### In search of the right shear strain between [110] and [001]: the Fermi velocity of TiN (rock salt)

At which shear strain between [110] and [001] does the Fermi velocity of TiN (rock salt) reach 7.21 ×10⁵ m/s, within 0.01 ×10⁵ m/s? Calculations with revTPSS in VASP 6.6.1 are used to answer this question. Calculations are available only at the following settings: 0, +1.8, +3.6 and +5.4 %.

The first run, at 0 %, gives 7.25 ×10⁵ m/s. With the extreme setting of the first run giving too high a result, every remaining candidate lay on a single side of it. Of these, +3.6 % was tried next, and the calculation returned 7.17 ×10⁵ m/s. On a linear estimate from the last two runs, the target lies near +1.8 %. The nearest setting on offer is +1.8 %, with a result of 7.21 ×10⁵ m/s. With this result inside the tolerance, the search is complete after three runs.